**Solution sheet: pressure and the change in volume per atom of CuPt (P4/mmm)**

Goal: the pressure where CuPt (P4/mmm)'s change in volume per atom comes to −5.4 %, within 0.2 %. Calculations are done with PBE in CP2K 2026.2. Runs are possible only at 3, 6, 9 and 12 GPa.

Start at 9 GPa. The result is −4.2 %. The result is too high. To find which way to go, the next run is at 12 GPa. It gives −5.4 %. This is within the tolerance. The search ends.